Which of 8 crystals of four elements has a formation energy of −0.6441 eV/atom, within a tolerance of 0.0700 eV/atom? To answer this, the formation energy is computed for each candidate in turn with PBE in Quantum ESPRESSO.

The mean atomic mass of each candidate is already known and is listed in the following table.

```
candidate,mean atomic mass (u)
KIn2AgS4 (I-4),63
K2Hg3Ge2S8 (C2),72
Ga2In2Sb3P (R3m),96
Sr2Au3Sb3O8 (R32),79
TiMn2BiO6 (R3),46
AlGaFeF9 (P3m1),27
AlGa3Sb2As2 (R3m),79
ZnCoNiSn (P4mm),75
```

In crystals of four elements, a higher mean atomic mass has usually been associated with a higher formation energy. This observation, limited to crystals of four elements, guides the order in which candidates are examined.

Starting with AlGa3Sb2As2, the calculated formation energy amounts to −0.2324 eV/atom.

Because this value is above the target, the next calculation concerns K2Hg3Ge2S8, whose mean atomic mass is lower, at 72 u. It returns −0.5455 eV/atom.

Since the value exceeds the target, the search turns to a crystal with a lower mean atomic mass, namely KIn2AgS4 (63 u). The result is −0.6416 eV/atom.

Accordingly, this is the crystal sought, and no further candidates need to be examined.